Among 9 crystals of two elements, is there one whose volume per atom comes to 22.7 Å³, within 0.6 Å³? The volume per atom of each candidate is worked out in turn, using rev-vdW-DF2 in VASP 6.6.1.

The candidates and their known values of mean atomic mass are these:

| candidate | mean atomic mass (u) |
|---|---|
| CuCl2 (Pnnm) | 44.82 |
| SiCl3 (C2/m) | 33.61 |
| PbBr2 (Cmce) | 122.34 |
| ZrI2 (Pmn2_1) | 115.01 |
| FeCl2 (C2/m) | 42.25 |
| BeS (P-3m1) | 20.54 |
| Zr3Sn (Pm-3n) | 98.10 |
| NiMo (WC type) | 77.32 |
| TiAl (CsCl type) | 37.42 |

Previous results for crystals of two elements suggest a useful rule: where the mean atomic mass is higher, the volume per atom is mostly larger too. The search makes use of this.

1. The search opens with PbBr2, and the result is 36.2 Å³.
2. That is too high, so the next candidate should have a lower mean atomic mass: FeCl2, with 42.25 u. It gives 20.6 Å³.
3. From the last two results, the linear estimate is a mean atomic mass of about 53.03 u. CuCl2 comes nearest among those not yet tried, with 44.82 u, and gives 22.6 Å³.

This is the crystal being sought, so the search ends here.